At which pressure does the mean nearest-neighbour distance of In2NiCu2Ag (P-6m2) come to 2.5827 Å, within 0.0010 Å? We settle this by calculations with PBE in Quantum ESPRESSO. Calculations are available only at the following settings: 0, 1.5, 3 and 4.5 GPa.

The search opens with a run at 0 GPa, which gives 2.6116 Å.
With the result too high, we can rely on a simple physical fact: pressure usually brings the atoms closer together. The setting that this suggests next is 1.5 GPa, and it gives 2.6023 Å.
Drawing a straight line through the two most recent results, the target lies at roughly 4.7 GPa. At the nearest setting, 4.5 GPa, the result is 2.5832 Å.
This is close enough to 2.5827 Å to end the search, which took three runs in total.